Calculations with VASP at the r2SCAN level are applied to 13 crystals that contain lithium, one at a time, to find a crystal whose density is 5.64 g/cm³ within 0.20 g/cm³.

Each candidate's mean atomic mass, known from the outset, is collected in the table that follows.

```
candidate	structure	mean atomic mass (u)
LiGaO2	I4_1/amd	27.17
KLiSnN2	P-4m2	38.55
LiCSN	P6_3mc	16.25
Li6Br3N	P-3m1	29.54
LiAsSe2	Cc	59.95
Li2MgSb	P6_3/mmc	39.99
LiRu6P4	P-6m2	67.02
KLi	CsCl type	23.02
LiTeH	Pmc2_1	45.18
LiYS2	R-3m	39.99
Li2SbAsO6	R-3	30.66
LiInC	half-Heusler	44.59
LiMg2Hg	Heusler	64.03
```

Earlier results for crystals that contain lithium point to a common trend: where the mean atomic mass is higher, the density is mostly higher as well. This relation guided the choice of candidates.

The search starts with LiYS2, for which the calculation gives 3.26 g/cm³. The value lies below the target, which points to a candidate whose mean atomic mass is higher. For LiAsSe2, with 59.95 u, the result is 4.41 g/cm³. Because the last value is too low, LiRu6P4 is chosen next for its higher mean atomic mass of 67.02 u, yielding 8.26 g/cm³. Joining the last two results by a straight line suggests a mean atomic mass near 62.21 u. The nearest remaining candidate is LiMg2Hg, with 64.03 u, for which the result is 5.62 g/cm³. This crystal is therefore the one that was sought, and the search ended there.